Finding the biaxial strain in the (001) plane that gives Cu2ZnSnS4 (I-4) a chosen volume per atom

For Cu2ZnSnS4 (I-4) we are looking for the biaxial strain in the (001) plane that gives a volume per atom of 19.997 Å³, with a tolerance of 0.020 Å³. The calculations use r2SCAN in the unnamed plane-wave code. The list of possible settings is short: 0, +1.2, +2.4 and +3.6 %. Nothing outside that list can be run.

We begin at 0 %, which gives 19.823 Å³. The value so far is too low. We know that stretching a crystal usually gives it more volume, so the next setting should be on the side this points to. That is +2.4 %, and it gives 20.165 Å³.

If we draw a straight line through the last two points, it hits the target near +1.2 %. So we run at +1.2 %, the closest available setting, and get 20.001 Å³. That falls within the tolerance, so we are done.

Laid out in order, the runs look like this.

| strain (%) | volume per atom (Å³) |
|---|---|
| 0 | 19.823 |
| 2.4 | 20.165 |
| 1.2 | 20.001 |